### Locating the strain along [0001] under uniaxial stress at which LiAuSn2 (P-3m1) reached the desired volume per atom

In this section, the strain along [0001] under uniaxial stress was sought at which the volume per atom of LiAuSn2 (P-3m1) reached 23.688 Å³ to within 0.008 Å³. The runs were made with CHGNet 0.3.0 in the chgnet package. Only the settings -1.5, -1, -0.5 and 0 % were open to calculation.

Starting at 0 %, the calculation gave 23.759 Å³.

So far the result had been too high. It is known that stretching a crystal usually gives it more volume. The search therefore moved to -1 %, and this gave 23.642 Å³.

By a linear estimate through the last two points, the target lay at about -0.61 %. At -0.5 %, the nearest setting that could be used, the result was 23.682 Å³.

With this value inside the tolerance, the search was complete after three runs.